## Target band gap within crystals that contain silicon

Sought among 16 crystals that contain silicon: a band gap of 3.1 eV, within 0.1 eV. Candidates are calculated one at a time with HLE17 in VASP. The structures used had been relaxed with r2SCAN. Mean atomic mass, already known, for each candidate:

\begin{tabular}{lr}
\hline
candidate & mean atomic mass (u) \\
\hline
SiGe (P-3m1) & 50 \\
Si11C (P3m1) & 27 \\
SiC (P6\_3mc) & 20 \\
Si4GeC5 (P3m1) & 25 \\
TaSi4C5 (P3m1) & 35 \\
SiSn (P-6m2) & 73 \\
CoSi2 (fluorite) & 38 \\
SiSe2 (C222\_1) & 62 \\
Si4SnC5 (P3m1) & 29 \\
SiGeSn2O8 (I-4m2) & 39 \\
ZrSi4C5 (P3m1) & 26 \\
SiO2 (C222\_1) & 20 \\
Si11Sn (P3m1) & 36 \\
Si11Ge (P3m1) & 32 \\
Ti2SiGeO8 (I-4m2) & 27 \\
Ti2NbMoSi4 (Pmm2) & 50 \\
\hline
\end{tabular}

The search is guided by earlier results for crystals that contain silicon: where the mean atomic mass is higher, the band gap is mostly smaller.

1. For SiGeSn2O8, the first candidate, band gap is 2.1 eV.
2. Since the result falls short, the next pick has a lower mean atomic mass: Si4SnC5 at 29 u, yielding 1.4 eV.
3. Contrary to the rule of thumb, Si4SnC5 moved the result away from the target. Something besides mean atomic mass matters here. The search goes on. Since the target is undershot, the next candidate is SiC, whose mean atomic mass is lower at 20 u, and it returns 3.1 eV.

This crystal is the one looked for, and the search ends here.